Task: among 9 crystals of space group I-4, find one with an effective hole mass of 1.1 mₑ, within 0.1 mₑ. Each candidate is calculated separately with AM05 in SIESTA. From earlier calculations, the minimum direct gap is already known for each candidate:

```
candidate   minimum direct gap (eV)
AlGaAu2S4                      0.54
NaAl2AgTe4                     1.58
Sc2AlGaN4                      2.85
AlGaIn2N4                      1.07
CaIn2Te4                       1.52
LaScNb2O8                      3.45
Na2AlGaS4                      3.17
Y2AlGaN4                       2.71
LiAl2AgTe4                     1.89
```

The choice is guided by earlier results for crystals of space group I-4, where a larger effective hole mass is mostly found together with a larger minimum direct gap.

As a first candidate, NaAl2AgTe4 gives 0.4 mₑ.

That is too low, so the next candidate should have a larger minimum direct gap: Y2AlGaN4, with 2.71 eV. It gives 1.1 mₑ.

Since the result lies within the tolerance, the search is over and this crystal is the one sought.